Unnamed-code calculations with rVV10 guide the search. The target is a minimum direct gap of 3.090 eV for H4CSN2 (Pnma), within 0.020 eV. We vary the pressure. We restrict the search to the settings we can compute, which are 0, 2, 4, 6 and 8 GPa.

We start at 8 GPa. The result is 2.805 eV. With the first run placed at the extreme end of the range and its result too low, the search could only move in one direction. 6 GPa was therefore tried next, giving 2.874 eV. Fit a straight line to the last two points. It predicts the target at about −0.3 GPa. At 0 GPa, the nearest setting, we obtain 3.155 eV. We draw a straight line through the last two results. It hits the target near 1.4 GPa. We run at 2 GPa, the closest setting, and get 3.037 eV. We find no suitable setting. The target of 3.090 eV falls between the results for the neighbouring settings 0 GPa and 2 GPa. Both lie outside the tolerance. Of the two, 2 GPa comes closest with 3.037 eV. Interpolating in a straight line, we estimate the target at about 1.1 GPa.